Among 12 crystals that contain indium, I looked for one with an elastic constant C13 of 45.87 GPa to within 2.00 GPa, running MACE-MPA-0 in MACE 0.3.16 on one candidate after the other. The table lists the mean nearest-neighbour distance for each candidate, as obtained in earlier calculations.

```
candidate           mean nearest-neighbour distance (Å)
InBN2 (R3m)                                       1.709
Ga4InP5 (R3m)                                     2.400
GaInBi2O6 (P-3m1)                                 2.244
YScIn2N4 (R-3m)                                   2.345
YSc2In2N5 (R3m)                                   2.316
GaIn4N5 (R-3m)                                    2.294
AlIn4N5 (R3m)                                     2.094
Ga2InAsN2 (P3m1)                                  2.111
AlIn3Cd2O8 (R-3m)                                 2.083
In2CdGeBi4 (I-42m)                                2.850
LaIn2BiO6 (P-3m1)                                 2.195
AlInCu2O4 (P-3m1)                                 1.917
```

The choice follows a trend seen in earlier results for crystals that contain indium: those with a larger mean nearest-neighbour distance mostly have a lower elastic constant C13.

For AlIn4N5, the first candidate, the result is 75.36 GPa. The result is above the target, so I moved to a crystal with a larger mean nearest-neighbour distance, namely YScIn2N4 at 2.345 Å. It gives 67.81 GPa. To bring the value down, the next candidate has a larger mean nearest-neighbour distance: Ga4InP5 (2.400 Å). The result is 44.93 GPa. That result is within the tolerance of the target, so this is the crystal the search was after.